This entry tracks a search over strain along [111] under uniaxial stress for ZnSe (zinc blende). The target is a volume per atom of 22.278 Å³ within 0.020 Å³, and each run uses PBEsol in VASP 6.6.1. We can run at -2, -1, 0, +1 and +2 %, with nothing in between.

Run 1, at 0 %, comes out at 22.403 Å³. With the value too high and the fact that stretching a crystal usually gives it more volume, −1 % is the next setting to run. It yields 22.291 Å³. Close enough to 22.278 Å³. Done after two runs.